### Picking one of the crystals of space group Pm by its formation energy

We want to find, among 13 crystals of space group Pm, one whose formation energy is −0.74 eV/atom to within 0.04 eV/atom. Each candidate is calculated in turn with PBEsol in VASP 6.6.1. Earlier calculations already give the mean nearest-neighbour distance of each candidate, as listed in the table below.

```
candidate     mean nearest-neighbour distance (Å)
Ta2NbPN2                                     2.14
ZnHgSe2O8                                    1.75
NiAg2Sn                                      2.69
Ta5Pt3Si8                                    2.47
Hf2GeN4                                      1.94
Cd2Hg8TeSeS8                                 2.56
YAl6GaN8                                     1.91
Ga2InAs3                                     2.48
ZnHgSeSO8                                    1.67
Cu3AgPt2                                     2.59
PdPt3Ge4                                     2.49
CoPtSi2                                      2.30
InAg9AuSb                                    2.87
```

Among crystals of space group Pm, a larger mean nearest-neighbour distance has mostly gone together with a higher formation energy in earlier results. We use this to choose the next candidate. Starting with NiAg2Sn, the formation energy is 0.01 eV/atom. That is too high, so a crystal with a smaller mean nearest-neighbour distance is next: Ta2NbPN2, whose mean nearest-neighbour distance is 2.14 Å. It gives −0.98 eV/atom. A straight line through the last two results puts the target at a mean nearest-neighbour distance of about 2.27 Å. Of the remaining candidates, CoPtSi2 comes nearest with 2.30 Å, and it gives −0.72 eV/atom. That matches the target of −0.74 eV/atom closely enough, and this crystal is the one the search was after.